Which of 11 crystals that contain aluminium comes to a formation energy of -0.27 eV/atom, within 0.05 eV/atom? Calculations with PET-OMat-S+D3(BJ) in UPET, made one candidate at a time, answer this.

Earlier calculations give the volume per atom for every candidate, as shown below.

| candidate | structure | volume per atom (Å³) |
|---|---|---|
| AlGaIn2As4 | P-42m | 25.574 |
| AlIn3AsN3 | Pm | 16.992 |
| AlB5P3N3 | C2 | 14.622 |
| Al2AsP | Cm | 21.453 |
| Al12BiSb2As3P6 | P1 | 23.036 |
| Sc6AlInN8 | Pm | 11.062 |
| ScAlGaN3 | P3m1 | 9.666 |
| Al4GaAs5 | Imm2 | 22.809 |
| Al3B2SbAs4 | Cm | 20.039 |
| AlGa2Sb2As | Imm2 | 26.782 |
| AlGa4InSb6 | R3 | 29.869 |

The choice was guided by earlier results for crystals that contain aluminium, in which a larger volume per atom mostly came with a higher formation energy. A first calculation for Al4GaAs5 gave -0.39 eV/atom. The value was too low. Al12BiSb2As3P6 has a larger volume per atom (23.036 Å³) and gave -0.33 eV/atom. With the result too low, a larger volume per atom was called for, and AlGaIn2As4 (25.574 Å³) came next, giving -0.24 eV/atom. With this result inside the tolerance, this crystal is the one sought, found after three runs.